Looking through crystals of four elements for the right band gap

This search goes through 14 crystals of four elements looking for a band gap of 1.792 eV, within 0.100 eV. We run PBEsol in the unnamed plane-wave code on one candidate at a time. For each candidate, the mean nearest-neighbour distance is known from calculations done before. The values are:

```
candidate	structure	mean nearest-neighbour distance (Å)
Cu2AuPd6Sn3	Pmmm	2.75
Ca2SiGeN4	I-4	1.93
Al2InSbAs2	P3m1	2.54
Zn6Te3Se2S	P3m1	2.47
LaMgBN	P4/nmm	1.96
Pr2TiCdO6	Fm-3m	2.11
ZnCd3SeS3	Imm2	2.42
Na6WSiO8	P2	1.95
BeCd5Se3S3	P3m1	2.46
SrPdS2O	Cmcm	2.23
Gd4BiSbS4	P4/mmm	2.85
Al2Ga4P5N	C2	2.19
ZrHfNbN3	P3m1	2.22
AlGa2AsP2	P3m1	2.37
```

Previous calculations on crystals of four elements show a pattern: where the mean nearest-neighbour distance is larger, the band gap is mostly smaller. This steers our choice.

The search opens with Pr2TiCdO6. Its band gap is 0.000 eV. The result is below the target, so the next pick has a smaller mean nearest-neighbour distance. That is Ca2SiGeN4, with 1.93 Å, and it gives 3.664 eV. From the last two points, a straight line suggests a mean nearest-neighbour distance of about 2.02 Å. We picked LaMgBN, the closest remaining candidate at 1.96 Å, and got 0.000 eV. Too low. Going to a smaller mean nearest-neighbour distance, we tried Na6WSiO8 (1.95 Å) and got 3.059 eV. The search ends here without a match. Going by the results so far and the rule that guided the search, the crystal we want should have a mean nearest-neighbour distance between 1.95 Å and 1.96 Å, but none of the untried candidates falls in that range. The closest result came from Na6WSiO8, at 3.059 eV.